Goal: among 13 crystals of three elements, find one whose elastic constant C13 is 147 GPa, allowing 5 GPa either way. We run SevenNet-l3i5 in SevenNet for one candidate at a time. From previous calculations, we already know the volume per atom of every candidate. They are listed below.

```
candidate  structure  volume per atom (Å³)
NiCu2Ir         P4mm                12.527
SnPb4Se5      I4/mmm                29.673
Ti3Co8Mo         R3m                12.214
Hf2CuPt       P4/mmm                17.773
YAgO2           R-3m                17.083
ZrWN          P4/nmm                14.473
Al5AsP4          R3m                21.278
Ta2MoN3        P-6m2                10.680
Ge4SeS7          R3m                20.520
ZrMoN2          R-3m                11.429
Al2Cu2Ag         R3m                14.554
KBiO2           R-3m                18.005
LiBiO2          R-3m                13.759
```

The choice is guided by a trend seen in earlier results for crystals of three elements: the ones with a larger volume per atom mostly have a lower elastic constant C13. The first candidate is LiBiO2, and its elastic constant C13 comes out as 38 GPa. The result is below the target, so we move to a smaller volume per atom and try Ta2MoN3, at 10.680 Å³. It gives 148 GPa. Ta2MoN3 meets the target with 148 GPa, close enough to 147 GPa. That took two runs.